This search looked for a crystal among 12 crystals of space group P3m1 that contain rhodium whose density was 8.948 g/cm³ to within 0.300 g/cm³. Each candidate was calculated separately with PET-OMat-S in UPET.

Values of mean atomic mass, available in advance for all candidates, are listed here.

| candidate | mean atomic mass (u) |
|---|---|
| Co7Rh3 | 72.1 |
| Pt7Rh3 | 167.4 |
| AgRhIr2 | 148.8 |
| Al3CoRh4 | 68.9 |
| Co2RhRu | 80.5 |
| Co3RhRu2 | 80.3 |
| NiCuRh | 75.0 |
| Fe3Ni2Rh | 64.6 |
| Al2NiRh | 53.9 |
| Ni2RhRu | 80.3 |
| Cu2AgRh | 84.5 |
| Ni2AgRh | 82.0 |

Among crystals of space group P3m1 that contain rhodium, a higher mean atomic mass had mostly gone with a higher density in earlier results, and the choice was guided by this. For the first candidate, Cu2AgRh, the calculated density was 10.026 g/cm³. The result was above the target, so the next candidate had a lower mean atomic mass. This was Co7Rh3 (72.1 u), which gave 10.006 g/cm³. The value was too high. The search moved to a lower mean atomic mass with Fe3Ni2Rh (64.6 u), which gave 8.915 g/cm³. This crystal was within the tolerance of the target, and the search ended after three runs.